Dependence of the lattice parameter b of Ga2O3 (C2/m) on share of Ga replaced by Al

A target lattice parameter b of 2.9983 Å for Ga2O3 (C2/m), within 0.0030 Å, is approached by varying the share of Ga replaced by Al, with each run computed using PBEsol in the unnamed code. Only the settings 0, 25, 50, 75 and 100 % were accessible to the calculations.

The search is started at 100 %, where 2.9191 Å is obtained.

The value from the first run at an extreme setting was found to be too low, which left settings on one side only. 75 % was taken next and gave 2.9579 Å.

A straight line through the last two runs reaches the target at about 49 %. The nearest available setting, 50 %, gives 2.9964 Å.

The result falls within the tolerance, and the search was terminated at this point.